**Screening crystals of two elements for a wanted c-axis Drude plasma energy**

Question: which of 9 crystals of two elements has a c-axis Drude plasma energy of 6.276 eV, within 0.100 eV? The c-axis Drude plasma energy is calculated for one candidate at a time, with r2SCAN+rVV10 in the unnamed code. Earlier calculations give the volume per atom of each candidate:

```
candidate         volume per atom (Å³)
InAg3 (I4/mmm)                   17.97
CoW (P4/mmm)                     12.75
InNi3 (I4/mmm)                   12.45
CuSn2 (fluorite)                 21.78
AgSn2 (R-3m)                     24.94
RhW (P4/mmm)                     14.51
IrW (P4/mmm)                     14.77
CuW (P4/mmm)                     13.57
AgPd (P4/nmm)                    15.72
```

Earlier results for crystals of two elements show that those with a larger volume per atom mostly have a higher c-axis Drude plasma energy. This guides the choice.

For InNi3, taken first, the c-axis Drude plasma energy is 5.122 eV. To bring the value up, InAg3 is chosen (volume per atom 17.97 Å³, larger). Result: 8.842 eV. On a linear estimate, the required volume per atom is about 14.16 Å³. The nearest remaining crystal, RhW with 14.51 Å³, gives 6.851 eV. A straight line through the last two results puts the target at a volume per atom of about 13.51 Å³. Nearest among those left is CuW (13.57 Å³), which gives 5.194 eV. Search ends without a match. From the results so far and the rule guiding the search, the wanted crystal should have a volume per atom between 13.57 Å³ and 14.51 Å³, but none of the untried candidates falls in that range. Closest result: RhW, with 6.851 eV. Total: four runs.